### Selecting point defects in crystals that contain tin by maximum gap near the Fermi level

The search looks among 14 point defects in crystals that contain tin for one with a maximum gap near the Fermi level of 2.095 eV ± 0.100 eV. Candidates are calculated one by one with HSE06 in the unnamed code. For each candidate, the distance to the site's neighbours is known from earlier calculations:

```json
[
  {"candidate": "Cd2Sn2Sb3P", "crystal structure": "C2", "defect": "8.33% Bi", "mean distance to neighbours (Å)": 2.97},
  {"candidate": "ZnSnO3", "crystal structure": "R-3", "defect": "12.5% Ta", "mean distance to neighbours (Å)": 2.00},
  {"candidate": "CaSnO3", "crystal structure": "R-3", "defect": "P-doped, cell of 40 atoms", "mean distance to neighbours (Å)": 2.57},
  {"candidate": "Zn2GeSnAs4", "crystal structure": "I-4", "defect": "Pb-doped, cell of 40 atoms", "mean distance to neighbours (Å)": 2.68},
  {"candidate": "Cu2ZnSnS4", "crystal structure": "I-42m", "defect": "Zr-doped, cell of 32 atoms", "mean distance to neighbours (Å)": 2.42},
  {"candidate": "Sn2PbTeSe2", "crystal structure": "P2_1", "defect": "Bi-doped, cell of 24 atoms", "mean distance to neighbours (Å)": 3.19},
  {"candidate": "SnTe", "crystal structure": "rock salt", "defect": "6.25% S", "mean distance to neighbours (Å)": 3.13},
  {"candidate": "Sr2SnO4", "crystal structure": "Cmce", "defect": "Bi-doped, cell of 28 atoms", "mean distance to neighbours (Å)": 2.19},
  {"candidate": "CdSnO3", "crystal structure": "Pnma", "defect": "8.33% Se", "mean distance to neighbours (Å)": 2.52},
  {"candidate": "Ca3SnO", "crystal structure": "Pm-3m", "defect": "Si-doped, cell of 40 atoms", "mean distance to neighbours (Å)": 3.37},
  {"candidate": "SrSnO3", "crystal structure": "Imma", "defect": "Ge-doped, cell of 30 atoms", "mean distance to neighbours (Å)": 1.93},
  {"candidate": "Sn3Pb3Se5S", "crystal structure": "P3m1", "defect": "Sb-doped, cell of 48 atoms", "mean distance to neighbours (Å)": 2.92},
  {"candidate": "SiSn6O8", "crystal structure": "F-43m", "defect": "16.7% Ge", "mean distance to neighbours (Å)": 1.87},
  {"candidate": "ZnCuAgSnTe4", "crystal structure": "I-4", "defect": "In-doped, cell of 32 atoms", "mean distance to neighbours (Å)": 2.80}
]
```

Among point defects in crystals that contain tin, a larger distance to the site's neighbours has mostly gone with a smaller maximum gap near the Fermi level in earlier results, and the search uses this as a guide.

1. First, In-doped ZnCuAgSnTe4 is calculated. Its maximum gap near the Fermi level is 0.457 eV.
2. To bring the value up, Ge-doped SrSnO3 is chosen for its smaller distance to the site's neighbours of 1.93 Å. It yields 3.336 eV.
3. A linear estimate from the last two results points to a distance to the site's neighbours near 2.31 Å. The closest remaining candidate is Zr-doped Cu2ZnSnS4, at 2.42 Å, with 1.507 eV.
4. Joining the last two results by a straight line gives a distance to the site's neighbours of roughly 2.26 Å. Among those left, Bi-doped Sr2SnO4 is nearest at 2.19 Å. It yields 2.026 eV.

The search ends with Bi-doped Sr2SnO4, whose value of 2.026 eV is within tolerance.